Among 11 crystals of space group P2/m, the one with a mean nearest-neighbour distance of 2.43 Å, within 0.02 Å, is sought. Candidates are calculated one after another with PBEsol, using VASP. The candidates and their known mean atomic mass are listed below.

| candidate | mean atomic mass (u) |
|---|---|
| ScAl2InN4 | 34 |
| MnNiPdPt | 104 |
| HfNbRu2O8 | 50 |
| CaBrCl | 52 |
| ZrTiCr2N4 | 37 |
| Mg6SO5 | 21 |
| LiZnGa2 | 53 |
| Si3Pb | 73 |
| Cd4SiSnO8 | 52 |
| Zr3Hf2Ti3N8 | 55 |
| Fe7Co | 56 |

Previous results for crystals of space group P2/m show mean atomic mass and mean nearest-neighbour distance rising together in most cases, those with a higher mean atomic mass having a larger mean nearest-neighbour distance. This was used to direct the search. For the first candidate, ZrTiCr2N4, the mean nearest-neighbour distance comes out as 2.08 Å. To raise the result, a candidate with a higher mean atomic mass is selected: Fe7Co (56 u), giving 2.42 Å. Its value lies within the tolerance, and it is thus the crystal sought.